The question is which of 13 crystals of space group P3m1 that contain sulfur has a mean nearest-neighbour distance of 3.00 Å to within 0.02 Å. The mean nearest-neighbour distance is obtained candidate by candidate from PBE+D3(BJ) calculations in VASP.

The following list gives the known mean atomic mass for all candidates.

| candidate | mean atomic mass (u) |
|---|---|
| W4Se7S | 110.02 |
| TiVSe2S2 | 53.48 |
| Ga8Te4Se3S | 83.57 |
| MgZnSeS | 50.18 |
| Mo4TeSe5S2 | 80.86 |
| Re3WSe2S6 | 91.06 |
| Ta2Te3S | 129.46 |
| In8Se3S | 98.96 |
| NbWSn2S8 | 64.22 |
| Bi8Se3S | 161.73 |
| Zr2MoSnS8 | 54.47 |
| W2Mo2Se5S3 | 87.55 |
| TiTaSe2S2 | 75.15 |

Since earlier results for crystals of space group P3m1 that contain sulfur show that a higher mean atomic mass mostly comes with a larger mean nearest-neighbour distance, we choose the next candidate with this in mind.

1. The first candidate is Ga8Te4Se3S, whose mean nearest-neighbour distance comes out at 2.50 Å.
2. The value is too low. A higher mean atomic mass should help, so we take Bi8Se3S, whose mean atomic mass is 161.73 u, and obtain 3.00 Å.

The search is thus finished after two runs, since this crystal is the one we set out to find.